For InCoNi (P3m1), the aim is a mean nearest-neighbour distance of 2.531 Å, within 0.001 Å. The question is what biaxial strain in the (0001) plane gets there, and PBEsol calculations in GPAW 26.7.0 answer it. The search is confined to 0, +1, +2 and +3 %, as these are the only settings at which runs can be made.

At +3 %, the starting point, the result is 2.512 Å. With the first run at a limit of the range and its value too low, the remaining candidates all lie on one side. Trying +2 % next gives 2.520 Å. A straight line through the last two runs reaches the target at about +0.6 %. The nearest available setting is +1 %, which gives 2.527 Å. The last two points, joined by a straight line, suggest about +0.4 %. Taking the nearest setting, 0 %, the result is 2.532 Å. This lands close enough to the target of 2.531 Å, and the search stops there.

The table below lists every run described above, in the order in which it was made.

| strain (%) | mean nearest-neighbour distance (Å) |
|---|---|
| 3 | 2.512 |
| 2 | 2.520 |
| 1 | 2.527 |
| 0 | 2.532 |